Finding a target Fermi velocity among crystals of space group Cmmm

Which of 15 crystals of space group Cmmm has a Fermi velocity of 4.367 ×10⁵ m/s, within 0.200 ×10⁵ m/s? The Fermi velocity is calculated for one candidate at a time with PBEsol in GPAW. From earlier calculations, the volume per atom values are as follows.

```
candidate  volume per atom (Å³)
CuRh                     12.925
PdPt3                    14.893
WMo3                     15.426
SrLa                     41.453
TiNbSi2                  14.884
Ni3Pd                    11.610
Fe2GeO                   11.560
Co2NiPt                  11.845
TaGa                     16.273
TiTaGe2                  16.040
TaNb                     17.599
CaGe2                    22.919
Cu2SnSb                  18.315
CuPd3                    13.912
NbMo                     16.240
```

Trend from earlier results, limited to crystals of space group Cmmm: larger volume per atom, mostly higher Fermi velocity. Candidates are picked accordingly.

The search starts with Ni3Pd, which gives 2.448 ×10⁵ m/s. This is too low, so the next candidate has a larger volume per atom: TaNb, with 17.599 Å³. It gives 5.381 ×10⁵ m/s. Joining the last two results by a straight line, the target corresponds to a volume per atom near 15.528 Å³. Next is WMo3, at 15.426 Å³, giving 7.209 ×10⁵ m/s. With WMo3, the result went the wrong way, so the volume per atom is not all that counts. The search goes on from here. Since the value is above the target, a candidate with a smaller volume per atom follows: Co2NiPt, at 11.845 Å³. Result: 3.226 ×10⁵ m/s. The straight line through the last two results reaches the target at a volume per atom of about 12.871 Å³, and CuRh (12.925 Å³) is closest among those left. It gives 3.476 ×10⁵ m/s. The value is below the target, so TiNbSi2 comes next. Its volume per atom, 14.884 Å³, is larger, and its result is 4.246 ×10⁵ m/s. This crystal meets the criterion, so no further candidates are checked.